Search for a specified volume per atom in crystals of space group P6_3mc

The aim is to find, among 11 crystals of space group P6_3mc, one whose volume per atom equals 34.66 Å³ within 1.00 Å³. Candidates are calculated one at a time with PBE, using VASP 6.6.1. The table below gives the known mean atomic mass for every candidate.

| candidate | mean atomic mass (u) |
|---|---|
| CsSe | 106 |
| PbSe | 143 |
| ScInTeSe | 92 |
| HfAl2N3 | 46 |
| SiBBr | 40 |
| ZnBe3Se | 34 |
| CdHg2Te3 | 149 |
| In3Sb2As | 110 |
| BBi | 110 |
| B2Se | 34 |
| MgZn2O3 | 34 |

The choice of candidates follows a trend from earlier results for crystals of space group P6_3mc: a higher mean atomic mass mostly comes with a larger volume per atom. The calculation begins with B2Se and yields 14.63 Å³. The value is too low. We therefore turn to In3Sb2As, whose mean atomic mass is higher at 110 u, and obtain 34.17 Å³. This crystal meets the target, and no further candidates are examined.